Worked exercise: from a list of 11 films that contain silicon, identify one with a work function of 3.633 eV, give or take 0.050 eV. The calculations use revPBE in SIESTA 5.4.2 and are done one by one. The following table lists the mean nearest-neighbour distance of the candidates, as found in earlier calculations.

```
candidate       crystal structure                     film  mean nearest-neighbour distance (Å)
CaSi2(10-11)                 R-3m                    9.7 Å                                2.627
ZrCo2Si2(100)              I4/mmm                    7.4 Å                                2.363
HfNi2Si2(100)              I4/mmm                    3.8 Å                                2.355
TiSi(010)                    Cmmm                    8.3 Å                                2.648
Ni3PdSi4(001)                   –  11 Å, Pd at the surface                                2.316
Ni3PtSi4(001)                   –  11 Å, Pt at the surface                                2.318
Pt2Si(100)                 I4/mmm                    9.9 Å                                2.478
NiSi(001)                       –  11 Å, Ni at the surface                                2.298
Nb2W2MoSi(010)                  –   9 Å, Si at the surface                                2.696
Y2AlSi2Sn(010)               C2/m                    8.3 Å                                2.758
TiVSi4(010)                  Amm2                    3.5 Å                                2.491
```

For films that contain silicon, earlier results indicate that the work function is mostly smaller where the mean nearest-neighbour distance is larger. We let this steer the search. The first candidate is Y2AlSi2Sn(010), whose work function comes out at 3.331 eV. Since the value is too low, we choose TiSi(010), with a smaller mean nearest-neighbour distance of 2.648 Å, and obtain 3.183 eV. This result for TiSi(010) runs against the rule of thumb, showing that other things besides the mean nearest-neighbour distance matter. The search continues. Since the value is too low, we choose TiVSi4(010), with a smaller mean nearest-neighbour distance of 2.491 Å, and obtain 4.360 eV. A straight line through the last two results puts the target at a mean nearest-neighbour distance of about 2.588 Å. Of the candidates left, CaSi2(10-11) (2.627 Å) comes nearest, and it gives 3.667 eV. This crystal is therefore the one we wanted, found after four runs.